**Searching crystals that contain arsenic for a wanted minimum direct gap**

Among 11 crystals that contain arsenic, we look for one that reaches a minimum direct gap of 1.07 eV, within 0.10 eV, calculating each candidate with HSE06@PBE in GPAW 26.7.0. rev-vdW-DF2 provides the relaxed crystal structures that these calculations start from. The table below lists the mean atomic mass of each candidate, which is already known:

| candidate | mean atomic mass (u) |
|---|---|
| Al2B2AsN3 (P-6m2) | 24.1 |
| Pb2AsI (Amm2) | 154.1 |
| PbAs2Se5C (P3m1) | 84.9 |
| BAs (zinc blende) | 42.9 |
| B8AsN7 (Fmm2) | 16.2 |
| As4Te3S3 (Cm) | 77.9 |
| As3H5O10 (P-1) | 21.7 |
| Ge3SnAsS2Cl (Pm) | 63.9 |
| GaB3AsN3 (Cm) | 27.4 |
| As2TeO2 (R3m) | 61.9 |
| BAs (P-6m2) | 42.9 |

The choice follows a trend from earlier results for crystals that contain arsenic: those with a higher mean atomic mass mostly have a smaller minimum direct gap. Starting with BAs (zinc blende), we find a minimum direct gap of 4.07 eV. This is too high, so the next candidate has a higher mean atomic mass: PbAs2Se5C, with 84.9 u. It gives 0.34 eV. A linear estimate from the last two results points to a mean atomic mass near 76.7 u. The closest remaining candidate is As4Te3S3 (77.9 u), which yields 0.85 eV. This is too low, so the next candidate has a lower mean atomic mass: Ge3SnAsS2Cl, with 63.9 u. It gives 1.06 eV. That matches the target of 1.07 eV, and the search stops after four runs.